Which of 15 crystals that contain oxygen has a formation energy of -3.4789 eV/atom, within 0.0600 eV/atom? Candidates are run in turn with vdW-DF2 in SIESTA 5.4.2.

Earlier calculations give the following values of mean nearest-neighbour distance for the candidates.

```
candidate    structure  mean nearest-neighbour distance (Å)
ScTaSi2O8        I-4m2                                1.735
Ta2O5             Cmmm                                1.967
SiGeO4          C222_1                                1.689
Ta2O5             Pmmn                                1.931
FeO2             Fd-3m                                1.931
ScAlO3             R3m                                1.959
Zn2P2O7           C2/m                                1.661
Hf8O13             R-3                                2.109
BeO        zinc blende                                1.676
Si2GeO6             C2                                1.673
Ta2O5           I4/mmm                                1.938
HfTi2GeO8           Cm                                1.977
Zr8O13             R-3                                2.131
Ti8O13             R-3                                1.965
TaNbO5          Pmc2_1                                1.891
```

Among crystals that contain oxygen, a larger mean nearest-neighbour distance has mostly gone with a lower formation energy in earlier results, and the search uses this to choose the next candidate. Starting with Ti8O13, the calculated formation energy is -3.3335 eV/atom. This is too high, so a crystal with a larger mean nearest-neighbour distance is next: HfTi2GeO8, with 1.977 Å. It gives -2.9747 eV/atom. Contrary to the guiding rule, HfTi2GeO8 is further from the target. Other factors besides mean nearest-neighbour distance are involved, and the search goes on. Since the result is above target, Hf8O13 is chosen for its larger mean nearest-neighbour distance of 2.109 Å. It gives -3.4370 eV/atom. The value agrees with -3.4789 eV/atom within tolerance, which identifies this crystal as the one being searched for.